We search among 13 films with (11-20) faces for one with an ionisation energy of 5.26 eV within 0.06 eV, computing one candidate at a time with LAK in VASP. We take the crystal structures as relaxed with r2SCAN and do not relax them again. Before the search starts, we list the band gap of each candidate from earlier calculations.

| candidate | crystal structure | film | band gap (eV) |
|---|---|---|---|
| GaInP2(11-20) | P3m1 | 10.0 Å | 2.0 |
| RbYS2(11-20) | R-3m | 8.2 Å | 3.0 |
| NaInSe2(11-20) | R-3m | 9.9 Å | 1.7 |
| CaGaGeH(11-20) | P3m1 | 8.3 Å | 0.8 |
| MgCdS2(11-20) | R-3m | 15.2 Å | 1.5 |
| MgBe2As2(11-20) | P-3m1 | 15.1 Å | 1.1 |
| Pb3Se2S(11-20) | P-3m1 | 8.5 Å | 1.6 |
| AlSb(11-20) | wurtzite | 6.5 Å | 0.9 |
| Ba2TlPCl2(11-20) | P-6m2 | 8.9 Å | 0.6 |
| LaYO3(11-20) | P-3m1 | 7.5 Å | 3.1 |
| Li2S(11-20) | P6_3/mmc | 7.8 Å | 3.7 |
| SrGaSiH(11-20) | P3m1 | 8.3 Å | 0.8 |
| Cd2TeS(11-20) | R3m | 8.7 Å | 1.9 |

Earlier results for films with (11-20) faces show that those with a larger band gap mostly have a higher ionisation energy. This guides the choice of the next candidate.

For Cd2TeS(11-20), the first candidate, we obtain an ionisation energy of 5.79 eV.

To lower the result, we pick MgBe2As2(11-20), whose band gap is smaller at 1.1 eV. The calculation gives 4.57 eV.

A linear estimate from the last two results places the target near a band gap of 1.6 eV. We take Pb3Se2S(11-20), the closest remaining candidate at 1.6 eV, and obtain 4.75 eV.

Since the result is too low, we go to a larger band gap: NaInSe2(11-20), at 1.7 eV, gives 5.24 eV.

The result lies within the tolerance. We take this crystal as the answer and end the search.